It was to be determined at which strain along [001] under uniaxial stress the transverse strain of Ta2WMo2 (Fmmm) comes to -0.522 % within 0.050 %. Calculations were performed with VASP at the PBEsol level. The accessible settings are restricted to -1.6, -0.8, +0.8 and +1.6 %, and no runs are possible at any other value.

Initially, +0.8 % was used, and -0.270 % was obtained. So far the result is too high. It is known that a crystal that is stretched in one direction usually shrinks across it. Accordingly, +1.6 % is chosen as the next setting, and -0.531 % is obtained. The target of -0.522 % is thus met within the tolerance, and the search is ended after two runs. By interpolation between the runs, exactly -0.522 % would be reached at about +1.572 %.